Using r2SCAN+D3(BJ) in VASP, we determine the biaxial strain in the (001) plane at which Al3SbAs2 (Imm2) attains a volume per atom of 25.1 Å³, to within 0.1 Å³. We compute this quantity only at -2, -1, 0, +1 and +2 %.

Starting at 0 %, we obtain a value of 24.6 Å³. With the current value too low, we turn to +1 %, because stretching a crystal usually gives it more volume. This run yields 24.8 Å³.

A straight line through the last two runs reaches the target at about +2.5 %. The nearest available setting, +2 %, gives 25.1 Å³. The result meets the tolerance, and no further runs are needed.

The table below lists all runs described above in the order in which we performed them.

```
strain (%)  volume per atom (Å³)
0                           24.6
1                           24.8
2                           25.1
```